# Identifying one of the crystals that contain gallium with a specified band gap

Target for this search: a band gap of 1.75 eV, within 0.10 eV, among 14 crystals that contain gallium. The candidates are calculated one by one with G0W0@PBE in VASP. Prior to these calculations, all structures had been relaxed using r2SCAN.

As a guide, the mean atomic mass of each candidate is tabulated below.

<table>
<tr><th>candidate</th><th>structure</th><th>mean atomic mass (u)</th></tr>
<tr><td>Ga2In2AsP3</td><td>Cm</td><td>67.1</td></tr>
<tr><td>AlGaIn2P4</td><td>P-42m</td><td>56.3</td></tr>
<tr><td>GaB2As2P</td><td>P3m1</td><td>45.4</td></tr>
<tr><td>AlGa2SbAs2</td><td>Cm</td><td>73.0</td></tr>
<tr><td>GaTlTe2</td><td>I4/mcm</td><td>132.3</td></tr>
<tr><td>ScGaO3</td><td>P6_3/mmc</td><td>32.5</td></tr>
<tr><td>AlGa2InSb4</td><td>Pmm2</td><td>96.0</td></tr>
<tr><td>Al2GaInS6</td><td>R3</td><td>43.1</td></tr>
<tr><td>Ga2InBN4</td><td>P3m1</td><td>40.1</td></tr>
<tr><td>Ga4As3P</td><td>P-43m</td><td>66.8</td></tr>
<tr><td>GaF3</td><td>R-3c</td><td>31.7</td></tr>
<tr><td>Sc2GaInSe6</td><td>R3</td><td>74.8</td></tr>
<tr><td>YScAlGaN4</td><td>Pm</td><td>35.8</td></tr>
<tr><td>Al5GaSbAs3P2</td><td>Cm</td><td>51.1</td></tr>
</table>

Earlier results for crystals that contain gallium show that those with a higher mean atomic mass mostly have a smaller band gap. This trend guides the choice of candidates here.

The search began with Sc2GaInSe6. Its band gap came out as 1.54 eV.

Too low. Following the rule of thumb, Ga2In2AsP3 was chosen next for its lower mean atomic mass of 67.1 u, and it gave 1.28 eV.

For Ga2In2AsP3, the result moved in the wrong direction. This shows that the mean atomic mass is not all that matters. The search continues with the remaining candidates. As the value is too low, the search moved to a lower mean atomic mass, choosing Ga4As3P (66.8 u). The calculation gave 1.60 eV.

The value lies below the target. The next calculation was for Al5GaSbAs3P2, which has a lower mean atomic mass (51.1 u), and the result was 1.64 eV.

The result falls short of the target. The next candidate is therefore GaB2As2P, whose mean atomic mass is lower at 45.4 u. Its result was 1.27 eV.

The result for GaB2As2P moved away from the target, contrary to the rule of thumb. The mean atomic mass is evidently not the sole factor. The search continues. As the value is too low, the search moved to a lower mean atomic mass, choosing Ga2InBN4 (40.1 u). The calculation gave 1.72 eV.

This identifies the crystal in question, and no further candidates were examined.